Reaching a wanted basal-plane product of resistivity and mean free path in YGa2 (P6/mmm): a scan of the pressure

The aim is to find the pressure at which the basal-plane product of resistivity and mean free path of YGa2 (P6/mmm) reaches 14.219 ×10⁻¹⁶ Ω m², within 0.020 ×10⁻¹⁶ Ω m². Calculations with r2SCAN in the unnamed plane-wave code are used to answer this. The choice is limited to 0, 1, 2 and 4 GPa, because runs were possible only at these settings.

Starting at 0 GPa gives a value of 14.359 ×10⁻¹⁶ Ω m².

With the first run at the limit of the range and its value too high, only the settings on the far side were left to try. 1 GPa came next and gave 14.220 ×10⁻¹⁶ Ω m².

This is within the tolerance, so the search ended after two runs.